Sought among 14 crystals that contain silicon: a maximum zone-centre phonon frequency without LO shift of 316.0 cm⁻¹, within 30.0 cm⁻¹. Candidates are calculated one at a time with PBEsol in CP2K 2026.2. The mean nearest-neighbour distance of the candidates, from earlier calculations:

| candidate | mean nearest-neighbour distance (Å) |
|---|---|
| ZrSiC2 (P3m1) | 1.95 |
| ZrSiSe (P4/nmm) | 2.69 |
| CoRuSi2 (P4/mmm) | 2.44 |
| VSi (rock salt) | 2.42 |
| TiSi (Cmmm) | 2.62 |
| TiSiO4 (F-43m) | 1.66 |
| W2SiGe (P-6m2) | 2.52 |
| FeNiSi4 (P4/mmm) | 2.31 |
| SiSnSe (P4/nmm) | 2.76 |
| SrAlSi (P-6m2) | 2.77 |
| HfSiSe (P4/nmm) | 2.68 |
| Si6GeSn5 (P3m1) | 2.50 |
| SiC3 (P3m1) | 1.65 |
| NbSiP (P4/nmm) | 2.55 |

In earlier results for crystals that contain silicon, mean nearest-neighbour distances and maximum zone-centre phonon frequencies without LO shift mostly move in opposite directions: a larger mean nearest-neighbour distance usually means a lower maximum zone-centre phonon frequency without LO shift. This guides the choice.

TiSi first. Its maximum zone-centre phonon frequency without LO shift comes out as 363.6 cm⁻¹.

Above the target, so a larger mean nearest-neighbour distance is tried next. ZrSiSe, at 2.69 Å, gives 345.3 cm⁻¹.

Match found after two runs: this crystal meets 316.0 cm⁻¹ within tolerance.